Volume per atom of MgZnCdO3 (P3m1) as a function of biaxial strain in the (0001) plane

The aim is to find the biaxial strain in the (0001) plane at which the volume per atom of MgZnCdO3 (P3m1) reaches 13.370 Å³, within 0.009 Å³. This is determined by calculations with PBEsol in VASP 6.6.1. Runs can be carried out at -0.5, 0, +0.5 and +1 % only.

The first run, at 0 %, gives 13.259 Å³. The present value is too low. As stretching a crystal usually gives it more volume, the appropriate next setting is +1 %. The calculation at this setting gives 13.376 Å³. This is sufficiently close to 13.370 Å³, and the search concludes at this point.